# Search among sulfur-doped crystals for a set change in volume per atom

The search covers 9 sulfur-doped crystals, and ends when a candidate with a change in volume per atom of 2.535 %, within 0.200 %, is found. Each MACE-MPA-0+D3(BJ) calculation is done in MACE. Each candidate's distance to the site's neighbours is already known from earlier work and is given in the table below.

\begin{tabular}{lrrr}
\hline
candidate & crystal structure & defect & mean distance to neighbours (Å) \\
\hline
ZrCl4 & P2/c & S-doped, cell of 30 atoms & 2.463 \\
Ca2Ga2O5 & Ima2 & S-doped, cell of 36 atoms & 2.251 \\
Sc2InN3 & P-3m1 & S-doped, cell of 24 atoms & 2.452 \\
LiCl & rock salt & S-doped, cell of 54 atoms & 2.374 \\
W3MoSe8 & P-6m2 & S-doped, cell of 36 atoms & 2.433 \\
Te6Br2O11 & Cmcm & S-doped, cell of 38 atoms & 3.501 \\
GaAlAs2 & R3m & S-doped, cell of 28 atoms & 2.454 \\
LiNbO3 & R3c & S-doped, cell of 40 atoms & 2.350 \\
GaInTeSe & P-6m2 & S-doped, cell of 32 atoms & 2.528 \\
\hline
\end{tabular}

In earlier results for sulfur-doped crystals, those with a larger distance to the site's neighbours have mostly had a smaller change in volume per atom. This trend, which holds for sulfur-doped crystals, is used to guide the choice. The first candidate is S-doped GaInTeSe, with a change in volume per atom of −1.222 %. This is too low, so a crystal with a smaller distance to the site's neighbours is tried next: S-doped Ca2Ga2O5, whose distance to the site's neighbours is 2.251 Å. It gives 4.784 %. Drawing a straight line through the two latest results gives a distance to the site's neighbours of about 2.355 Å. S-doped LiNbO3, with 2.350 Å, is the nearest of those remaining and gives 2.618 %. That matches the target of 2.535 %, and the search stops after three runs.